This section asks one question. What biaxial strain in the (0001) plane gives HfTiSi2C4 (P3m1) a strain normal to the plane of -0.8 %, within 0.2 %? Runs with PBE in VASP settle it. The available settings are -3, -1.5, +1.5 and +3 %. No others can be used.

We start at -3 %. The result is 1.6 %.

The current result is too high. Because a crystal that is stretched in a plane usually gets thinner across it, the search turned to +1.5 %, which gave -0.8 %. This is close enough to the target of -0.8 %. The search stops here.